Here we search among 12 crystals that contain indium for a minimum direct gap of 2.330 eV. A result within 0.100 eV counts as a match. We calculate the candidates one after another with PBE in FLEUR. The atomic positions and cell shapes come from an earlier relaxation with PBEsol.

The following table gives the mean atomic mass of each candidate. These values are known before the search begins.

```json
[
  {"candidate": "InBN2", "structure": "P-4m2", "mean atomic mass (u)": 38.4},
  {"candidate": "Al3InO6", "structure": "R-3", "mean atomic mass (u)": 29.2},
  {"candidate": "Al2GaInN4", "structure": "P-42m", "mean atomic mass (u)": 36.8},
  {"candidate": "Al5InN6", "structure": "P4/mmm", "mean atomic mass (u)": 27.8},
  {"candidate": "ScAl2InN4", "structure": "R-3m", "mean atomic mass (u)": 33.7},
  {"candidate": "YGa2InO6", "structure": "R3", "mean atomic mass (u)": 43.9},
  {"candidate": "Li2LuInO4", "structure": "I-4m2", "mean atomic mass (u)": 46.0},
  {"candidate": "Y2Sc2InN5", "structure": "I4/mmm", "mean atomic mass (u)": 45.3},
  {"candidate": "InAgO2", "structure": "R-3m", "mean atomic mass (u)": 63.7},
  {"candidate": "Y2AlIn2N5", "structure": "R-3m", "mean atomic mass (u)": 50.4},
  {"candidate": "GaIn4N5", "structure": "R-3m", "mean atomic mass (u)": 59.9},
  {"candidate": "InOF", "structure": "R-3m", "mean atomic mass (u)": 49.9}
]
```

Earlier results for crystals that contain indium show that those with a higher mean atomic mass mostly have a smaller minimum direct gap. We can use this to guide our choice among the candidates.

The first candidate is Al5InN6. Its minimum direct gap comes out as 3.509 eV. To bring the value down, a crystal with a higher mean atomic mass is needed. InBN2, with a mean atomic mass of 38.4 u, gives 0.818 eV. If we draw a straight line through the last two results, it reaches the target at a mean atomic mass of roughly 32.4 u. The closest remaining candidate is ScAl2InN4 (33.7 u), which gives 2.383 eV. We can stop here: this crystal meets the target of 2.330 eV.